### Selecting from crystals of space group P3m1 that contain nitrogen by bulk modulus

The task: find one of 10 crystals of space group P3m1 that contain nitrogen whose bulk modulus is 405.8 GPa, within 10.0 GPa. We calculate candidates one by one with MACE-MPA-0 in MACE 0.3.16.

Earlier work gives us the formation energy for all candidates. The table collects them.

```
candidate    formation energy (eV/atom)
AlGa3SbN3                         -0.50
In6As3P2N                         -0.10
TiMo3CN3                          -0.51
Al6As3P2N                         -0.52
Ga6As3P2N                         -0.26
Ta2Mo2CN3                         -0.55
Ta3Nb5N8                          -1.09
Ta4NbMoC2N4                       -0.70
Cr2AlWN4                          -0.55
Al5InSbN5                         -0.88
```

We draw on earlier results for crystals of space group P3m1 that contain nitrogen. In these, a higher formation energy mostly means a lower bulk modulus. That steers the choice.

1. Candidate one is Al5InSbN5. The calculation gives 106.6 GPa.
2. The value falls short. We choose Ta3Nb5N8, whose formation energy of -1.09 eV/atom is lower. The calculation yields 405.1 GPa.

This is within the tolerance of the target, and the search stops after two runs.